AlGa3O6 (R3): finding the right biaxial strain in the (0001) plane for a target effective hole mass

What biaxial strain in the (0001) plane puts the effective hole mass of AlGa3O6 (R3) at 1.73 mₑ? Within 0.02 mₑ is good enough. We try settings one by one with PBE+D3 in CP2K. The choices are -2, -1, 0, +1 and +2 %. Those are the only settings we can run.

First run: 0 %. Result: 1.54 mₑ. That's too low. One run doesn't tell us which way to go. So we try +1 % next. It gives 1.66 mₑ. A linear estimate from the last two runs says about +1.6 %. Closest available is +2 %. It gives 1.73 mₑ. That is inside the tolerance. We end the search after three runs.